# Which share of S replaced by P gives the wanted lattice parameter a for PtS (P4_2/mmc)

The lattice parameter a of PtS (P4_2/mmc) should come to 3.4800 Å, within 0.0020 Å. I searched for the share of S replaced by P that does this, using r2SCAN in VASP 6.6.1. The calculations can only be done at 0, 6.25, 12.5 and 25 %, so those are the values to pick from.

The first run, at 0 %, gave 3.4964 Å. My first run was at an end of the range. The value came out too high. That leaves settings on one side only, so I moved to 6.25 %. It gives 3.4881 Å. A linear estimate from the last two runs puts the target near 12.3 %. I used 12.5 %, the closest setting available. The result was 3.4808 Å. This lies within the tolerance of the target. The search took three runs.